### Choosing the pressure at which GaAs (zinc blende) attains a required lattice parameter a

At which pressure does the lattice parameter a of GaAs (zinc blende) reach 5.706 Å, to within 0.005 Å? Calculations with GFN1-xTB in tblite 0.8.0 are used to find out. Only the settings 0, 1, 2 and 3 GPa are available for calculation.

The search starts at 0 GPa. The result there is 5.777 Å. The value so far is too high. Since pressure usually shortens the lattice parameters, the next setting to try is 2 GPa, which gives 5.707 Å. The result falls within the tolerance, so no further runs are needed. In all, two runs were made.